At which biaxial strain in the (0001) plane does the volume per atom of YOF (R-3m) reach 13.51 Å³, within 0.03 Å³? We answer this with calculations using PET-MAD-S 1.6 in UPET. Only a fixed set of settings is available. These are -2.4, -1.2, 0, +1.2 and +2.4 %.

At 0 %, the first run gives 13.17 Å³. The result so far is too low. We know that stretching a crystal usually gives it more volume. So the next run uses +2.4 %. It gives 13.49 Å³. The tolerance is met. The search took two runs in total.